This search concerned the share of Al replaced by Zn needed for Mg5Al3 (Amm2) to reach a mean nearest-neighbour distance of 2.9602 Å, within 0.0030 Å. The mean nearest-neighbour distance was calculated with PBE, using the unnamed code. Runs were possible at 0, 33.3, 66.7 and 100 % and at no intermediate or further settings.

The first run, at 0 %, gave 3.0007 Å. Since the first run was at the limit of the range and gave too high a value, every remaining candidate lay on one side of it. The following run used 33.3 % and returned 2.9679 Å. Since the last step had not gone far enough, the search continued in the same direction to 66.7 %, which gave 2.9592 Å. This met the target within the tolerance, which concluded the search. By interpolation between the runs, the value of exactly 2.9602 Å would have been obtained at about 62.9 %.

All runs described above are listed below in the order in which they were carried out.

```
share replaced (%)  mean nearest-neighbour distance (Å)
0                                                3.0007
33.3                                             2.9679
66.7                                             2.9592
```